# Finding a crystal with a specified minimum direct gap among crystals of three elements

We screen 8 crystals of three elements for a minimum direct gap of 1.122 eV, with a tolerance of 0.100 eV. Each calculation uses optB88-vdW in CP2K and treats a single candidate. Known values of the mean nearest-neighbour distance, from earlier calculations, are listed for each candidate in the table.

| candidate | mean nearest-neighbour distance (Å) |
|---|---|
| HfPbO3 (cubic perovskite) | 2.239 |
| Al2GaAs3 (Imm2) | 2.483 |
| Lu2Si2O7 (C2/m) | 1.742 |
| AgGaS2 (I-42d) | 2.385 |
| Cd6SeS5 (P3m1) | 2.581 |
| RbYO2 (R-3m) | 2.468 |
| Mg2GeO4 (spinel) | 1.892 |
| LiCoO2 (R-3m) | 1.976 |

In earlier results for crystals of three elements, a larger mean nearest-neighbour distance usually accompanies a smaller minimum direct gap. Candidates are chosen with this in mind.

The first candidate is Cd6SeS5. Its minimum direct gap comes out as 0.613 eV. The result undershoots. A smaller mean nearest-neighbour distance should help, so we take Al2GaAs3 (2.483 Å). It returns 1.175 eV. It matches 1.122 eV within the tolerance. The search ends after two runs.